**The density of Sr3ZrTi2O9 (Cmmm) as a function of biaxial strain in the (001) plane**

To pin down the biaxial strain in the (001) plane at which Sr3ZrTi2O9 (Cmmm) had a density of 5.415 g/cm³, within 0.009 g/cm³, a series of LDA runs was made in VASP. Only a fixed set of settings was available for the simulations: -2.25, -1.5, -0.75 and 0 %.

The search began at 0 %, which gave 5.350 g/cm³. With the current value too low, the search drew on a basic fact: stretching a crystal usually lowers its density. Following it, the next run was made at -1.5 % and gave 5.470 g/cm³. A linear estimate from the last two runs put the target near -0.81 %, so the run was made at -0.75 %, the closest setting available. It gave 5.410 g/cm³. That settled it. The result lay within the tolerance, and three runs had been enough.